Which of 9 crystals of space group Cmmm has a mean nearest-neighbour distance of 2.537 Å, within 0.030 Å? Candidates are calculated one at a time with PBE in VASP.

For all candidates, the mean atomic mass is known in advance, as listed below.

```
candidate,mean atomic mass (u)
WMoSi2Ge2,80
HfSiO4,45
TiTa2Co9,78
LiTa2AgO6,57
TaBiO4,76
GePbO4,57
BaTaInSi2,98
Ge3PbTe4,117
BaHfInGe2,115
```

We rely on a trend found in earlier results for crystals of space group Cmmm. A higher mean atomic mass there mostly comes with a larger mean nearest-neighbour distance. This trend informs which candidate to try. The first calculation, for HfSiO4, gives 1.862 Å. Since the value is too low, WMoSi2Ge2 is taken next for its higher mean atomic mass of 80 u. The result is 2.645 Å. A straight line through the last two results puts the target at a mean atomic mass of about 75 u. Of the remaining candidates, TaBiO4 comes nearest, with 76 u. It gives 2.057 Å. The value lies below the target. The next choice is TiTa2Co9, with a higher mean atomic mass of 78 u. It gives 2.536 Å. The crystal therefore meets the target. No further candidates were examined.